For MnO2 (P4_2nm), which pressure brings the lattice parameter c to 2.852 Å, within 0.002 Å? We calculate it with PBE, using the unnamed code. Only 0, 4, 8 and 12 GPa are possible settings for a run here.

Run one, at 0 GPa: 2.865 Å. The current value is too high, and pressure usually shortens the lattice parameters. So the next run uses 8 GPa. The result is 2.841 Å. A linear estimate through the last two runs points to about 4.3 GPa. We run the nearest setting, 4 GPa, and obtain 2.853 Å. That is within the tolerance, so the search stops here.